# The minimum direct gap as a search criterion across crystals of space group P-6m2 that contain sulfur

Target: a minimum direct gap of 1.93 eV, within 0.04 eV. Candidates: 8 crystals of space group P-6m2 that contain sulfur. Method: HSE06 in the unnamed plane-wave code, one candidate per run. We used structures relaxed with PBE+D3(BJ). The table lists the mean atomic mass of each candidate, which is already known.

| candidate | mean atomic mass (u) |
|---|---|
| WSeS | 98.3 |
| GaTlS2 | 84.6 |
| GaInSeS | 73.9 |
| GaInS2 | 62.2 |
| GaHgS2 | 83.6 |
| MoSeS | 69.0 |
| WMoS4 | 68.0 |
| GaTlSeS | 96.3 |

In earlier results for crystals of space group P-6m2 that contain sulfur, a smaller minimum direct gap mostly comes with a higher mean atomic mass. Candidates are chosen with this in mind.

The search begins with GaTlS2, which gives 1.02 eV. Since this is too low, a crystal with a lower mean atomic mass is taken next: GaInS2, with a mean atomic mass of 62.2 u, which gives 1.91 eV. The result is close enough to 1.93 eV, so this is the crystal looked for.